### Finding a wanted minimum direct gap among crystals that contain phosphorus

Among 11 crystals that contain phosphorus, I look for one with a minimum direct gap of 2.7 eV, allowing 0.1 eV either way. Each candidate is calculated separately with PBE0 in VASP. The crystal structures used here had already been relaxed with PBEsol. The following list shows the mean atomic mass of all candidates, which is available before the search begins.

| candidate | structure | mean atomic mass (u) |
|---|---|---|
| AlGa4In2P7 | Imm2 | 53.74 |
| Li3P | Fm-3m | 12.95 |
| AlPO4 | I-4 | 20.33 |
| In4As3P | Pc | 89.38 |
| Ga6Sb3AsP2 | Pmm2 | 76.71 |
| Mg2SiSnP4 | I-4 | 39.91 |
| Ga4InP5 | R3m | 54.86 |
| Mg3ZnSi4P8 | P1 | 31.15 |
| AlGa3In2P6 | P3m1 | 54.30 |
| AlGa4As4P | I-4m2 | 63.65 |
| GaBP2 | P-4m2 | 35.62 |

Among crystals that contain phosphorus, a higher mean atomic mass mostly goes with a smaller minimum direct gap, as earlier results show. This tells me which candidate to try.

I begin the search with Mg2SiSnP4 and obtain a minimum direct gap of 3.0 eV. To bring the value down, I go to a crystal with a higher mean atomic mass: AlGa4In2P7 (53.74 u). It gives 2.8 eV. This is the crystal I was looking for, so the search ends here.